GaInS2 (P6_3mc) and number of layers: a step-by-step search for a wanted minimum direct gap

Our question is at what number of layers the minimum direct gap of GaInS2 (P6_3mc) reaches 1.73 eV, allowing a tolerance of 0.06 eV. To answer it, we run calculations with rVV10 in the unnamed plane-wave code. Only 1, 2, 3 and 4 layers are available as settings for the runs, and any answer must be chosen from among them.

At 4 layers, the starting point of the search, the result is 0.64 eV. Since the first run sat at the edge of the available settings and its value was too low, all remaining candidates lie on one side. Of these, 3 layers comes next, and it gives 0.87 eV.

That step helped, though not enough. Going further, to 1 layer, we get 1.75 eV. This is close enough to 1.73 eV to count as a match, so no further runs are needed. In total we made three runs.

It helps to see the runs side by side, so the table that follows collects them in the order we ran them.

```
layers	minimum direct gap (eV)
4	0.64
3	0.87
1	1.75
```